At what thickness of a film with (100) faces does the band gap of GeO2 (rutile) equal 1.85 eV to within 0.04 eV? This is determined by revPBE calculations in GPAW 26.7.0. Structures: relaxed with PBE prior to these calculations. Runs can be performed at 6.7, 11.2, 15.6 and 20.1 Å, and at no other setting.

Starting at 6.7 Å, the result is 2.28 eV.

With 11.2 Å, the next run gives 1.86 eV. This setting was chosen because the first run, made at the outermost available setting, gave a value above the target, which leaves settings on one side only.

With this result the target of 1.85 eV is reached within the tolerance, and the search stops.